We wish to determine the biaxial strain in the (010) plane that brings the density of TiSn3Se4S4 (C2/m) to 4.623 g/cm³, to within 0.009 g/cm³. The calculations are made in SevenNet with SevenNet-l3i5. It should be kept in mind that runs are possible at 0, +1, +2 and +3 % and at no other settings.

Our starting point is +2 %, which gives 4.505 g/cm³. Our result is too low, and we use what is known to decide the next step. As stretching a crystal usually lowers its density, the appropriate setting is 0 %. With it we obtain 4.625 g/cm³. With this result the target is met within the tolerance. In total the search required two runs. Interpolating between the calculated points, we expect exactly 4.623 g/cm³ at about +0.03 %.